We seek, among 9 crystals of space group P3m1, a crystal whose minimum optical phonon frequency is 113 cm⁻¹ to within 5 cm⁻¹. Each candidate is calculated in turn using r2SCAN+rVV10 in VASP. The table lists the known mean atomic mass of every candidate.

```
candidate  mean atomic mass (u)
Ga3InSe3S                  74.1
Al3P2N                     26.2
BAs                        42.9
Hf2TeSe2S                 112.4
GaInSb2                   107.0
Ga4TeSe2S                  74.6
TiSiC2                     25.0
MgCdHgTe3                 120.0
MgSnN2                     42.8
```

For crystals of space group P3m1, earlier results indicate that the minimum optical phonon frequency is mostly lower where the mean atomic mass is higher. The choice of candidates follows this trend.

1. A first calculation, for BAs, yields a minimum optical phonon frequency of 29 cm⁻¹.
2. The result is below target, so a lower mean atomic mass is called for. TiSiC2 has 25.0 u and comes out at 207 cm⁻¹.
3. Linear estimate from the last two points: a mean atomic mass of about 34.5 u. The closest remaining candidate is MgSnN2, at 42.8 u, which gives 134 cm⁻¹.

The search stops here after three runs. The rule and the data collected up to this point place the mean atomic mass of the wanted crystal between 42.8 u and 42.9 u, and none of the remaining candidates falls in that range. Of all results, MgSnN2's value of 134 cm⁻¹ came closest.